### Determination of the pressure that gives Li2P3 (C2/m) the required change in volume per atom

The aim is to find the pressure at which the change in volume per atom of Li2P3 (C2/m) reaches -7.2 %, within 0.5 %. This is determined by calculations with PBE+D3(BJ) in VASP 6.6.1. Calculations are available only at the following settings: 1.5, 3, 4.5 and 6 GPa.

Starting at 4.5 GPa, the value obtained is -8.2 %. The result lies below the target. To establish which way the value moves, a further run is made at 6 GPa. It yields -10.4 %.

The previous step increased the distance to the target, so the search continues on the other side at 3 GPa, with the result -5.9 %. The workflow reports no setting within the tolerance. The target of -7.2 % falls between the results for the adjacent settings 3 GPa and 4.5 GPa. The smaller deviation occurs at 4.5 GPa, which gives -8.2 %, and a straight-line interpolation between the two results reaches the target at about 3.8 GPa.